**Finding the pressure that gives HfTi3Se8 (C2/m) the lattice parameter a we want**

Which pressure gives HfTi3Se8 (C2/m) a lattice parameter a of 11.4492 Å, to within 0.0090 Å? We find out by calculating with r2SCAN in VASP 6.6.1. We can only run calculations at 0, 0.5, 1, 1.5 and 2 GPa, so those are the settings we have to work with.

Running first at 0 GPa, we get 11.5895 Å. Right now we are too high. Here the physics helps: pressure usually shortens the lattice parameters. That points us to 0.5 GPa, which gives 11.5385 Å. A straight line through our last two results says about 1.38 GPa. We pick 1.5 GPa, the setting nearest to it, and get 11.4472 Å. This one lands close enough to 11.4492 Å, inside the tolerance, and the search ends.